At which strain along [001] under uniaxial stress does CaTiO3 (Pnma) reach a uniaxial stress of -2.384 GPa, within 0.200 GPa? We determine this by PET-MAD-S 1.6 calculations with UPET 0.3.1. For this question, only the settings -1, -0.5, +0.5 and +1 % are open to us in the runs.

We start at -0.5 % and obtain -1.163 GPa.

Known from physics: more stretching needs more tensile stress. With the current value too high, the search moves to -1 % and obtains -2.379 GPa.

The target is reached within the tolerance after two runs, and the search is complete.